Screening of crystals that contain barium for a target volume per atom

Among 12 crystals that contain barium, which one reaches a volume per atom of 32.74 Å³ within 0.80 Å³? revTPSS calculations in VASP test one candidate at a time. The table lists the known mean atomic mass of every candidate.

```
candidate     structure  mean atomic mass (u)
BaHfAl2O6         I-42m                  46.6
BaS           rock salt                  84.7
BaZr2PbO6          Amm2                  62.3
BaCaRu2O6          Amm2                  47.6
BaSrZnTeO6        F-43m                  51.4
BaSb2O6           P-31m                  53.0
BaAl2       cubic Laves                  63.8
BaSrBrN             R3m                  79.7
Ba2ZrPbO6         Fm-3m                  66.9
Ba2ZrSnO6         Fm-3m                  58.1
Ba3BiN            Pm-3m                 127.0
BaZr2PbO6          I4mm                  62.3
```

For crystals that contain barium, earlier results link a higher mean atomic mass to a larger volume per atom in most cases. The choice of the next candidate follows this trend.

The calculation for BaSrBrN comes first and yields 27.10 Å³. The value is too low. With a higher mean atomic mass of 84.7 u, BaS is next and gives 33.12 Å³. This is the crystal that was looked for, and the search stops here.